This entry documents a search among 14 crystals of three elements for a band gap of 3.49 eV (tolerance 0.09 eV), evaluating candidates individually with r2SCAN+D3(BJ) in GPAW. All calculations start from structures previously relaxed with PBE. The candidates and their known mean atomic mass are as follows.

```
candidate         structure  mean atomic mass (u)
BaMgS2                 R-3m                 56.44
SrGa2In2               Imm2                 91.34
Al2AsP                 P3m1                 39.96
TlCdAg2                Pmm2                133.13
NaHO                 P2_1/m                 13.33
ZnCuH3     cubic perovskite                 26.39
AlGa2As3               C222                 65.20
Al2SbAs               P-4m2                 62.66
In2SbAs                 R3m                106.58
CuInS2                I-42d                 60.62
AlIn5N6                P3m1                 57.09
GaAl3As4              P-4m2                 56.29
Zn3PbTe4               P3m1                114.22
CuAgCl2               P-4m2                 60.58
```

In earlier results for crystals of three elements, the band gap was mostly smaller when the mean atomic mass was higher. This tendency is used to select among the candidates.

For Al2AsP, the first crystal calculated, the band gap is 1.96 eV. Since the result is below target, NaHO is chosen for its lower mean atomic mass of 13.33 u. It gives 3.45 eV. With this result the target of 3.49 eV is met within the tolerance, and this crystal is therefore the answer.